### Determination of the strain along [0001] under uniaxial stress that yields a prescribed minimum direct gap in Al3AsP2 (P3m1)

The aim is a minimum direct gap of 2.213 eV for Al3AsP2 (P3m1), with a tolerance of 0.010 eV. The required strain along [0001] under uniaxial stress is located by a series of PBEsol calculations in Quantum ESPRESSO. The calculations were carried out on structures that had already been relaxed with PBE. The settings considered here are restricted to -3.6, -2.4, -1.2 and 0 %.

The first run, at -2.4 %, yields 2.147 eV. This value is too low, and a single run does not show in which direction to proceed, so a second run is made at -3.6 %. It gives 1.978 eV.

Since the value departed from the target, the direction is reversed and -1.2 % is examined, giving 2.215 eV. This lies within the tolerance, and the search was concluded after three runs.